At what biaxial strain in the (001) plane does the density of CsRbHf2Cu2N4 (I-42m) reach 6.432 g/cm³, within 0.008 g/cm³? We answer this with calculations using PBE in VASP. Only the following settings are available for runs: 0, +0.5, +1 and +1.5 %.

At 0 %, the starting point, the result is 6.485 g/cm³. Here stretching a crystal usually lowers its density. With the value so far too high, that places the next run at +1 %, and the result there is 6.383 g/cm³.

The linear estimate from the last two runs is about +0.52 %. The nearest setting we can use is +0.5 %, and it yields 6.434 g/cm³. This result is close enough to the target of 6.432 g/cm³, and we stop here after three runs.